The question: which of 10 crystals of space group P-43m has a volume per atom of 31.4 Å³, within 0.8 Å³? The volume per atom is calculated with r2SCAN in VASP, for one candidate at a time. The mean atomic mass of each candidate is known in advance. Here it is.

```
candidate   mean atomic mass (u)
V4W4Si3Sn                     95
Y4Sb2Te3                     109
Hf4GeSn3                     143
Y4Sb2S3                       77
Sc3AlN4                       27
Y4Pt4GeSn3                   130
Cu3PS4                        44
Y4Sb2Se3                      93
Ga4C                          58
Si3Sn5                        85
```

Earlier work on crystals of space group P-43m helps here. In those crystals, the volume per atom mostly rises as the mean atomic mass rises. So we pick candidates accordingly. The first candidate is Cu3PS4. Its volume per atom comes out at 17.1 Å³. The value falls short. We choose V4W4Si3Sn next, since its mean atomic mass, 95 u, is higher. It gives 17.9 Å³. The result is below the target. We move to Hf4GeSn3, with a higher mean atomic mass of 143 u. Its result is 32.8 Å³. The last two results, joined by a straight line, point to a mean atomic mass of roughly 138 u. Next: Y4Pt4GeSn3 (130 u), result 23.6 Å³. No match, then. The mean atomic mass of the wanted crystal ought to lie between 130 u and 143 u. That follows from the results and from the rule that guided the search. Yet none of the remaining candidates has a mean atomic mass in that range. The best result was for Hf4GeSn3: 32.8 Å³.